The minimum direct gap should be 1.5 eV, within 0.2 eV. Candidates: 14 crystals that contain magnesium, calculated in turn with PBEsol in GPAW 26.7.0. From earlier calculations, the volume per atom of each candidate is known:

```
candidate,structure,volume per atom (Å³)
Mg3Ag2Te4,P-43m,30.12
Mg4HgTe5,I-4,33.54
MgSiN2,Pna2_1,10.71
MgCd2Se3,I-4m2,27.36
MgF2,fluorite,10.04
Sr3MgHF7,Amm2,14.49
MgAg2GeS4,I-4,21.82
MgBe2N2,P-3m1,7.65
Mg2SiO4,I-42d,11.04
SrMgTi2O6,P4mm,12.12
MgZn2O3,Immm,9.60
MgAl2C2,P-3m1,11.44
MgCdTe2,I-42d,33.57
Mg3Te2S,I-4m2,29.23
```

Among crystals that contain magnesium, a larger volume per atom has mostly gone with a smaller minimum direct gap in earlier results. The search uses this to pick candidates. First candidate: Mg3Te2S, minimum direct gap 2.0 eV. To bring the value down, Mg4HgTe5 is chosen for its larger volume per atom (33.54 Å³). Result: 1.7 eV. The result is close enough to 1.5 eV, and the search ends with this crystal.